Searching among crystals of space group R-3m that contain fluorine for a given maximum zone-centre phonon frequency without LO shift

This search runs through 11 crystals of space group R-3m that contain fluorine to find a maximum zone-centre phonon frequency without LO shift of 333.5 cm⁻¹, allowing 6.0 cm⁻¹. Calculations with PBEsol in Quantum ESPRESSO are done for one crystal at a time. Values of the volume per atom from earlier calculations are given below for all candidates.

| candidate | volume per atom (Å³) |
|---|---|
| BaCdF4 | 16.2 |
| LaOF | 15.6 |
| CaPbF4 | 15.2 |
| Ba2NF | 22.5 |
| BaHgF4 | 16.8 |
| NaHgF2 | 16.0 |
| NaYF4 | 13.8 |
| LiHF2 | 8.5 |
| NaInF4 | 12.8 |
| SrCdF4 | 14.4 |
| SrMgF4 | 12.9 |

Among crystals of space group R-3m that contain fluorine, a larger volume per atom has mostly gone with a lower maximum zone-centre phonon frequency without LO shift in earlier results. The choice of candidates follows this.

For the first candidate, CaPbF4, the calculated maximum zone-centre phonon frequency without LO shift is 319.8 cm⁻¹. A value below the target calls for a smaller volume per atom. The choice is SrCdF4, whose volume per atom is 14.4 Å³, and its result is 331.4 cm⁻¹. This crystal is the one sought, and the search ends.